Ti7NbC4 (R3m): locating the biaxial strain in the (10-10) plane that yields a chosen in-plane stress

The question is at which biaxial strain in the (10-10) plane the in-plane stress of Ti7NbC4 (R3m) reaches -7.20 GPa, within 0.70 GPa. Calculations with PET-MAD-S 1.6 in UPET are used to answer it. Only the settings -2.4, -1.2, +1.2 and +2.4 % were available for the calculations.

Starting at +1.2 %, the calculation yielded 2.29 GPa. Since the value so far is too high and more stretching needs more tensile stress, the search continued with -2.4 %. This run gave -7.19 GPa. This result falls within the accepted tolerance around the target of -7.20 GPa. No further setting was tested.